We want the biaxial strain in its plane at which MoO3 (single layer) has a band gap of 3.453 eV. A deviation of up to 0.030 eV is acceptable. The calculations use HSE06@PBE in GPAW. The geometries used here come from an earlier relaxation with PBEsol. Runs are possible only at the settings -1.2, 0, +1.2 and +2.4 %.

At -1.2 %, the calculation gives 3.031 eV. A first result below the target at the outermost setting leaves only one direction open. The search therefore turns to +1.2 % and finds 3.446 eV. That is close enough to 3.453 eV. No further run is needed.